### How to screen crystals that contain lanthanum for a target band gap

This search goes through 13 crystals that contain lanthanum to find one with a band gap of 3.21 eV, within 0.20 eV. The band gap is calculated with HSE06 in the unnamed plane-wave code, one candidate at a time. One detail to keep in mind is that the crystal structures were relaxed with r2SCAN before these calculations were made. To guide the choice, the table below gives the known mean atomic mass for every candidate.

| candidate | structure | mean atomic mass (u) |
|---|---|---|
| La2Ti2O7 | Cmc2_1 | 44 |
| Ba2LaNbO6 | C2/m | 60 |
| LaTaO4 | P2/c | 64 |
| La4InTe3 | I4/mmm | 132 |
| La2GaIn | P4/mmm | 116 |
| LaScO3 | P-6m2 | 46 |
| La2YO2 | I4/mmm | 80 |
| LaTa3O9 | Pnma | 64 |
| LaScAl2O6 | R32 | 33 |
| LaLuO3 | P-6m2 | 72 |
| La2InSi | Amm2 | 105 |
| La3NbO7 | Pnma | 57 |
| LaTaTe4 | Cmc2_1 | 138 |

What do earlier results for crystals that contain lanthanum tell us? Mostly, a higher mean atomic mass goes together with a smaller band gap, and we will let this guide the choice. First on the list is La3NbO7, which gives a band gap of 4.48 eV. That is too high, so next is a crystal with a higher mean atomic mass: LaLuO3, at 72 u. It gives 3.15 eV. This crystal matches the target, which ends the search after two runs.